## Locating a target surface energy within films that contain lithium

The search concerns which of 9 films that contain lithium has a surface energy of 0.545 J/m² to within 0.040 J/m². Candidates are evaluated one by one using SevenNet-0+D3(BJ) in SevenNet.

For each candidate, the mean nearest-neighbour distance obtained in earlier calculations is summarised in the table below.

| candidate | crystal structure | film | mean nearest-neighbour distance (Å) |
|---|---|---|---|
| LiAlO2(11-20) | R-3m | 7.0 Å | 1.88 |
| Li4WO4(101) | I4/m | 8.7 Å | 1.89 |
| LiBiO3(11-20) | R-3c | 10.9 Å | 1.96 |
| LiNbO3(10-11) | R-3 | 17.3 Å | 1.92 |
| LiTaO3(11-20) | R3c | 10.3 Å | 1.90 |
| CsLiTeO4(100) | I-4 | 12.1 Å | 2.01 |
| LiGeBO4(100) | I-4 | 4.5 Å | 1.58 |
| LiCl(110) | rock salt | 20.0 Å | 2.47 |
| LiInF4(010) | Pbcn | 5.9 Å | 1.94 |

Among films that contain lithium, a lower surface energy has mostly been found together with a larger mean nearest-neighbour distance in earlier work. The selection is guided accordingly.

1. The first candidate, Li4WO4(101), yields a surface energy of 0.682 J/m².
2. As the result is too high, LiInF4(010) is calculated next, its mean nearest-neighbour distance of 1.94 Å being larger. It yields 0.522 J/m².

This crystal is therefore the one sought, and the search was ended after two runs.